This memo sets out a search among 8 crystals of 5 elements for a minimum direct gap of 1.2 eV within 0.1 eV, calculating one candidate at a time with RPBE in VASP. The crystal structures were relaxed beforehand with PBEsol. Each candidate's mean atomic mass is known in advance, as shown here.

```
candidate                mean atomic mass (u)
HfSiGeSnO8 (Imm2)                        43.8
Cs4NaLiSb2Cl12 (I4/mmm)                  61.5
Sc2GaInSiO8 (Cm)                         33.1
Sc2AlGaSiO8 (Cm)                         26.4
SiGeSnCO8 (Imm2)                         30.0
BaSrHfTiO6 (F-43m)                       54.7
SiGeSnPbO8 (Imm2)                        46.2
TiSiGeSnO8 (Imm2)                        32.9
```

Past results for crystals of 5 elements suggest that a higher mean atomic mass mostly means a smaller minimum direct gap, and this is used to guide the search.

The first candidate is BaSrHfTiO6, with a minimum direct gap of 2.5 eV.

Since the value is too high, the search moves to a higher mean atomic mass and takes Cs4NaLiSb2Cl12 (61.5 u), which yields 1.2 eV.

That matches the target of 1.2 eV, so this is the crystal being looked for.